Using VASP and rVV10, we sought the pressure at which the density of H10C14SNO (P2_1/c) comes to 1.606 g/cm³, with a tolerance of 0.007 g/cm³. Runs are available only at 0, 0.5, 1, 1.5 and 2 GPa.

At 0 GPa, the starting value is 1.523 g/cm³. The value so far is too low. Since pressure raises the density, the next setting is 0.5 GPa, which gives 1.571 g/cm³. From a straight line through the last two runs, the estimate is 0.86 GPa. The run at 1 GPa, nearest to it, gives 1.606 g/cm³. That matches 1.606 g/cm³ within tolerance, so the search stops here, after three runs.